SrLuCuS3 (Cmcm): finding the biaxial strain in the (001) plane that gives the wanted volume per atom

Question: at which biaxial strain in the (001) plane does the volume per atom of SrLuCuS3 (Cmcm) reach 20.8 Å³, within 0.1 Å³? Calculations with PET-OMAD-S in UPET are used to find out. Runs can be done only at -1.5, 0, +1.5 and +3 %.

First run at 0 %: 20.4 Å³.

So far the value is too low. Known from physics: stretching a crystal usually gives it more volume. Next run uses +1.5 % and gives 20.8 Å³. That is within the tolerance of the target, so the search stops here.